# Screening of crystals that contain iron by maximum zone-centre phonon frequency without LO shift

Among 10 crystals that contain iron, a crystal with a maximum zone-centre phonon frequency without LO shift of 306.33 cm⁻¹, to within 2.00 cm⁻¹, was sought. Candidates were calculated one after another with PET-OMat-S, using UPET 0.3.1.

The candidates are listed below together with their mean atomic mass, which was known in advance.

```
candidate             mean atomic mass (u)
MnFeNi5Pd (Pmm2)                     63.83
MnFe5Co2Ni2 (P4/mmm)                 56.94
GaFe2Co3 (P4/mmm)                    59.70
Fe2CuAuAs2 (P-4m2)                   87.01
MnFe4Co (Pm)                         56.21
Zr2Fe4SnC (P4/mmm)                   67.07
Ga2FeMoGe2 (P-4m2)                   72.75
Li2FeO3 (Cmc2_1)                     19.62
Fe4Rh (R-3m)                         65.26
FeCo3Ni3Ge (P4mm)                    60.17
```

Earlier work on crystals that contain iron had shown a general tendency for a higher mean atomic mass to accompany a lower maximum zone-centre phonon frequency without LO shift, and the search followed this tendency.

1. The first candidate was MnFe5Co2Ni2, whose maximum zone-centre phonon frequency without LO shift came out as 268.56 cm⁻¹.
2. To raise the result, a candidate with a lower mean atomic mass was selected, namely MnFe4Co (56.21 u). It gave 307.06 cm⁻¹.

This result identified the crystal that had been sought, after two runs.